We search among 16 crystals of space group P4/mmm for a crystal with a density of 8.45 g/cm³, within 0.20 g/cm³. We calculate the density for one candidate at a time with PBE in VASP. We list the known mean atomic mass of the candidates below.

| candidate | mean atomic mass (u) |
|---|---|
| K2ZrMoO6 | 36.14 |
| BaFe2SnO6 | 46.37 |
| AgInTe2 | 119.47 |
| Mn6GaInC2 | 53.82 |
| La6AlAs | 116.92 |
| BaCdF4 | 54.29 |
| YAlN2 | 35.98 |
| LaTaPb2O6 | 83.03 |
| HfVN2 | 64.36 |
| Ba4Hf5PbO15 | 75.56 |
| VNi2RuSi8 | 41.17 |
| Mg6Cd2CN | 39.67 |
| Rb2CdSnBr6 | 88.15 |
| LiZr2SbO6 | 40.71 |
| La3TiAl2O9 | 44.17 |
| SnPb3Se4 | 132.02 |

Among crystals of space group P4/mmm, earlier results indicate that the mean atomic mass and the density mostly rise together, with a higher mean atomic mass pointing to a higher density. This guides the search.

La3TiAl2O9 comes first, with a calculated density of 6.35 g/cm³. The value falls short of the target. We therefore choose LaTaPb2O6, whose mean atomic mass is higher at 83.03 u, and obtain 8.33 g/cm³. This crystal is therefore the one we look for, and the search ends.